This entry follows a search through 10 crystals of three elements for a refractive index of 1.498, within 0.050. Each candidate is calculated in turn with PBEsol, using Quantum ESPRESSO 7.5. Earlier calculations give the band gap of each candidate, listed below.

| candidate | band gap (eV) |
|---|---|
| CsRb3F4 (Pm-3m) | 5.181 |
| HfGeO4 (P6_3mc) | 4.582 |
| Hf2SeN2 (Immm) | 1.971 |
| Ca2AsBr (P3m1) | 1.775 |
| ScTlF4 (P4/mmm) | 4.435 |
| Ag2SiF6 (Fm-3m) | 2.176 |
| ZrRhAs (half-Heusler) | 1.328 |
| InB3N4 (P-43m) | 3.387 |
| ZrHfO4 (P-4m2) | 4.262 |
| CaLiN (Pnma) | 1.508 |

Earlier results for crystals of three elements show that those with a larger band gap mostly have a lower refractive index. This helps decide which candidate to try next. A first calculation for InB3N4 gives a refractive index of 2.379. Too high. We move to a larger band gap and try HfGeO4 (4.582 eV), which gives 1.514. This is the crystal the search was after, found after two runs.